For ScInO3 (R32), we look for the pressure at which the change in volume per atom equals -4.02 % within 0.20 %. Each run uses MACE-MPA-0 in MACE. Our calculations admit no settings other than 2, 4, 6 and 8 GPa.

At 2 GPa, the starting point, the calculation yields -1.22 %. With the first run at the outermost setting and its value too high, all remaining settings lie on a single side. The calculation therefore continues with 6 GPa, which yields -3.46 %. The last step goes the right way but not far enough, so we move on to 8 GPa. It gives -4.49 %. No available setting meets the target of -4.02 %. It lies between the results for the neighbouring settings 6 GPa and 8 GPa, but both miss the tolerance. The search reports 8 GPa as the closest, with -4.49 %, and a linear interpolation places the target at about 7.1 GPa.